For NaCo5O3F5 (Cm), the aim was to find the strain along [010] under uniaxial stress at which the volume per atom reaches 11.817 Å³, to within 0.020 Å³. The calculations were made with PBE in the unnamed code. The calculations can only be carried out at -3, -1.5, 0, +1.5 and +3 %, so the answer is limited to these settings.

The starting point was -1.5 %, where the result was 11.679 Å³. It is known that stretching a crystal usually gives it more volume. As the value was too low, the next run used 0 %, and the result was 11.751 Å³. A linear estimate from the last two runs places the target at about +1.4 %. I ran the nearest available setting, +1.5 %, and obtained 11.823 Å³. With this result the target is met within the tolerance, after three runs.